The goal is a density of 4.955 g/cm³ for LiNbO3 (R3c), within 0.030 g/cm³. We change the pressure and calculate the density with PBEsol, using VASP. Pick the setting from this list: 0, 4, 8 and 16 GPa. Other values cannot be run.

First we calculate at 0 GPa. This gives 4.673 g/cm³. The value so far is too low. Since pressure raises the density, we move to 4 GPa. It gives 4.825 g/cm³. A straight line through the last two points crosses the target near 7.4 GPa. The closest setting we can run is 8 GPa. It gives 4.962 g/cm³. The result is within the tolerance. The search is done.

Here are all the runs, listed in the order in which they were done.

```
pressure (GPa)  density (g/cm³)
0                         4.673
4                         4.825
8                         4.962
```